To find a density of 5.17 g/cm³ within 0.08 g/cm³ among 10 crystals of space group I-4m2 that contain selenium, candidates are calculated one at a time with SevenNet-0 in SevenNet.

The table gives the known mean atomic mass of each candidate.

| candidate | mean atomic mass (u) |
|---|---|
| Ga2CuPSe2 | 65.3 |
| Al2CuPSe2 | 51.1 |
| ScGeSbSe4 | 79.3 |
| Cd3Hg2Te4Se | 132.8 |
| Sc2TeSe2 | 75.1 |
| Bi2TeSe2 | 140.7 |
| In2CuPSe2 | 80.4 |
| Zn3Se2S | 64.4 |
| GeBiSbSe4 | 102.8 |
| Zn2Cd3Te4Se | 105.7 |

The choice uses the trend found earlier for crystals of space group I-4m2 that contain selenium: a higher mean atomic mass mostly comes with a higher density.

1. The search begins with Bi2TeSe2, with a density of 6.30 g/cm³.
2. This is too high, so a crystal with a lower mean atomic mass follows: GeBiSbSe4 (102.8 u), which gives 6.09 g/cm³.
3. A lower mean atomic mass should lower the result, so Ga2CuPSe2 (65.3 u) is calculated next, giving 4.95 g/cm³.
4. A linear estimate from the last two results places the target at a mean atomic mass of about 72.5 u. The closest remaining candidate is Sc2TeSe2, at 75.1 u, which gives 4.27 g/cm³.
5. The result for Sc2TeSe2 moved away from the target, against the rule of thumb, so the mean atomic mass is not all that counts. The search continues. Being too low, the result calls for a higher mean atomic mass. In2CuPSe2, with 80.4 u, gives 5.19 g/cm³.

The search therefore ends here, with this crystal as the one sought.